Here we have 11 crystals of space group R3m that contain nitrogen, and we look for one with a mean nearest-neighbour distance of 2.264 Å, within 0.020 Å. The mean nearest-neighbour distance is calculated for one candidate at a time with r2SCAN in the unnamed plane-wave code.

The table below lists the mean atomic mass of each candidate, which we already know.

```
candidate   mean atomic mass (u)
ZnCdIN                     79.67
Zr2CN                      52.12
AlN                        20.49
AlGaIn2N4                  47.80
Zr2Hf2NbN5                 70.24
ScBN2                      20.95
In8As4P3N                  82.82
WMoN                       97.93
ZrHf6C4N3                  89.44
Al2Ga3N5                   33.32
HfTiN2                     63.59
```

Here is a helpful pattern from earlier results: among crystals of space group R3m that contain nitrogen, the mean atomic mass and the mean nearest-neighbour distance mostly rise together. So we let the mean atomic mass guide our choice.

We begin with ScBN2, and the result is 1.701 Å.

That is too low, so next we try a crystal with a higher mean atomic mass: In8As4P3N, whose mean atomic mass is 82.82 u. It gives 2.466 Å.

Following a straight line through the two latest results, we want a mean atomic mass near 66.48 u. HfTiN2, with 63.59 u, is the closest one left. It gives 2.025 Å.

If we draw a straight line through the last two results, the target falls at a mean atomic mass of about 74.01 u. The closest remaining candidate is Zr2Hf2NbN5 (70.24 u), which gives 2.246 Å.

We have found our crystal, so the search is finished.